Adjusting biaxial strain in the (001) plane to reach a set minimum direct gap for AlGa5P6 (Cm)

This report covers a search for the biaxial strain in the (001) plane that gives AlGa5P6 (Cm) a minimum direct gap of 1.808 eV within 0.040 eV, based on r2SCAN calculations in GPAW. Prior to these calculations, all structures had been relaxed with PBEsol. The search is confined to 0, +1.5, +3 and +4.5 %, since runs are possible at these settings only.

At +4.5 %, the first calculation yields 1.255 eV. With +3 %, the next run gives 1.474 eV. This follows from the first run, which used the outermost setting and returned a value that was too low, so only one side of the range was left to search. The last step went the right way but not far enough. The next run, at +1.5 %, gives 1.688 eV. By a linear estimate the target lies at about +0.7 %. The nearest setting, 0 %, is run next and gives 1.887 eV. Neither 0 % nor +1.5 % gives a result within tolerance, although the target of 1.808 eV lies between them and no setting exists in between. The better of the two is 0 %, at 1.887 eV. A linear estimate places the target at approximately +0.6 %.